## A target density among crystals that contain titanium

Among 10 crystals that contain titanium, which one has a density of 7.374 g/cm³? The tolerance is 0.090 g/cm³. Candidates are calculated one after another with PBE in the unnamed plane-wave code. Each candidate's mean atomic mass is already known. The table below shows these values.

```
candidate        mean atomic mass (u)
YTiGeAs3 (Cmmm)                 72.36
Ti2Cl (P-3m1)                   43.73
Ti4B (P6/mmm)                   40.46
TiSn2 (I4/mmm)                  95.10
TiB2H2 (P6/mmm)                 14.30
TiAl3 (P1)                      32.20
TiMoSe4 (P-6m2)                 76.62
TiSiTe3 (P-6m2)                 91.75
TiO2 (I4/m)                     26.62
Ti5Si (R32)                     44.57
```

Earlier results indicate a rule for crystals that contain titanium. Those with a higher mean atomic mass mostly show a higher density. The search relies on this rule. We start with Ti5Si. The calculation gives 4.533 g/cm³. The target is higher than this result. A candidate with a higher mean atomic mass is therefore chosen. TiSn2, at 95.10 u, gives 7.346 g/cm³. This is the crystal that was looked for. No further candidates need to be checked.